**The biaxial strain in the (0001) plane at which SiO2 (P6_422) reaches a target maximum zone-centre phonon frequency without LO shift**

Using PET-OMat-S in UPET, we look for the biaxial strain in the (0001) plane at which the maximum zone-centre phonon frequency without LO shift of SiO2 (P6_422) comes to 1128 cm⁻¹, with a tolerance of 3 cm⁻¹. The calculations are possible at 0, +1.5, +3 and +4.5 % and at no other setting.

We begin with a run at 0 %, which gives 1167 cm⁻¹.

I start at one end of the range, and the result is too high. This leaves settings on one side only. With +3 %, the value becomes 1130 cm⁻¹.

This lies within the tolerance of the target, so the search ends after two runs.